## Adjusting pressure to reach a set band gap for AlB5N6 (Amm2)

Search over the pressure for AlB5N6 (Amm2), target band gap 1.657 eV, tolerance 0.030 eV. Method LDA, program CP2K. Structures: relaxed with rev-vdW-DF2 before these calculations. The calculations can be done at 0, 1.5, 3, 4.5 and 6 GPa and at no other settings.

The first calculation, at 0 GPa, yields 2.243 eV. The starting setting was the end of the available range, and its value was too high. The search can move in one direction only. Next: 1.5 GPa, giving 2.048 eV. The last two runs, joined by a straight line, put the target near 4.5 GPa. At 4.5 GPa, the nearest setting, the result is 1.762 eV. From a linear estimate through the last two points, the target lies at about 5.6 GPa. The nearest setting available is 6 GPa, which gives 1.646 eV. The target was 1.657 eV, and this result is within tolerance. Done.